### Protocol: the pressure needed for a target Drude plasma energy of V (bcc)

Aim: the pressure that brings the Drude plasma energy of V (bcc) to 8.511 eV, within 0.040 eV. Method: PBE in Quantum ESPRESSO 7.5. I can run the calculations only at the following settings: 0, 5, 10 and 20 GPa.

I begin with a run at 0 GPa and obtain 8.072 eV. I began at the extreme setting of the range. That result fell short of the target, which leaves only the settings on one side. With 10 GPa I get 8.518 eV. With 8.518 eV at 10 GPa, the target of 8.511 eV is met. I needed two runs. An interpolation between the runs puts exactly 8.511 eV at roughly 9.84 GPa.